Using PET-OMat-S in UPET, we calculate the Young's modulus of 13 crystals that contain silicon one by one until a value of 128.4 GPa, within 9.0 GPa, is found.

Earlier calculations provide the volume per atom of each candidate, listed as follows.

```
candidate              volume per atom (Å³)
Si5Sn2C (Pm)                          20.65
Si3PbC4 (P3m1)                        12.33
Co4NiSi10 (I4/m)                      12.83
Zr2TiPtSi4 (Pm)                       16.29
Mg2SiGeN4 (P2_1)                      11.44
Ni2HgSi (P4/mmm)                      13.49
CoNi3Si8 (Pm-3m)                      13.10
Co3SiGe (P-6m2)                       12.53
Si2SnC3 (I-4m2)                       12.24
HfCoSi (half-Heusler)                 16.11
SiC5N8 (R-3m)                          6.94
Si7Ge4C3 (R3m)                        16.36
ZrV2W3Si3 (Amm2)                      15.16
```

The choice of candidates follows a trend from earlier results for crystals that contain silicon: a larger volume per atom mostly comes with a lower Young's modulus.

Mg2SiGeN4 is calculated first and gives a Young's modulus of 238.4 GPa. Since the result exceeds the target, the next candidate has a larger volume per atom. This is ZrV2W3Si3 (15.16 Å³), which gives 249.8 GPa. The value for ZrV2W3Si3 lies further from the target than expected from the volume per atom. This shows that the volume per atom is not all that counts. The search proceeds. To lower the result, we select Si5Sn2C, with a larger volume per atom of 20.65 Å³. Its value is 108.7 GPa. This is below the target, so a crystal with a smaller volume per atom is next: Zr2TiPtSi4, with 16.29 Å³. It gives 139.7 GPa. The linear estimate from the last two results places the target near a volume per atom of 17.88 Å³. The closest remaining candidate is Si7Ge4C3, at 16.36 Å³, which yields 131.7 GPa. This crystal is therefore the one sought, found after five runs.